Finding the pressure that gives ZnCu2SnO4 (P4mm) a chosen lattice parameter c

Calculations with PBE+D3(BJ), run in the unnamed plane-wave code, can tell us at which pressure the lattice parameter c of ZnCu2SnO4 (P4mm) comes to 6.8608 Å, within a tolerance of 0.0600 Å. Only the following settings can be computed: 0, 1.5, 3 and 6 GPa.

At 0 GPa, the starting point, the result is 7.5500 Å. It is known that pressure usually shortens the lattice parameters. Because the result obtained so far is too high, the next run uses 1.5 GPa, and it yields 7.1937 Å. If the result changed in a straight line, the target would lie at about 2.9 GPa. The run at 3 GPa, the nearest available setting, gives 6.8238 Å. This is close enough to the target of 6.8608 Å, so the search stops after three runs.